Which of the films that contain oxygen has the wanted ionisation energy

Which of these 8 films that contain oxygen has an ionisation energy of 8.3 eV, within 0.1 eV? We find out by calculating one candidate after another with r2SCAN in VASP 6.6.1.

The table lists the mean nearest-neighbour distance of every candidate, taken from earlier calculations.

| candidate | crystal structure | film | mean nearest-neighbour distance (Å) |
|---|---|---|---|
| CsClO4(001) | F-43m | 12.1 Å | 1.7561 |
| LaCuSO(100) | P4/nmm | 3.9 Å | 2.2797 |
| Ta2O5(110) | C2/c | 9.1 Å | 1.8881 |
| Si2N2O(110) | Cmc2_1 | 9.4 Å | 1.6466 |
| LaOF(0001) | R-3m | 20.1 Å | 2.4577 |
| SiGeO4(010) | Pc | 21.2 Å | 1.6458 |
| SnSiO4(010) | Cmmm | 6.4 Å | 1.8411 |
| RbO(100) | Immm | 12.5 Å | 2.1384 |

Among films that contain oxygen, a larger mean nearest-neighbour distance has mostly gone with a lower ionisation energy in earlier results, so the search uses that. Starting with LaOF(0001), we get an ionisation energy of 5.8 eV. Below target. Next is RbO(100), with a smaller mean nearest-neighbour distance of 2.1384 Å. Result: 2.1 eV. That is further off, although the mean nearest-neighbour distance of RbO(100) pointed the other way. So the mean nearest-neighbour distance is only a guide. The search continues. Since that is too low, we pick a crystal with a smaller mean nearest-neighbour distance, namely SiGeO4(010) at 1.6458 Å. It gives 8.3 eV. That fits, so the search stops with this crystal after three runs.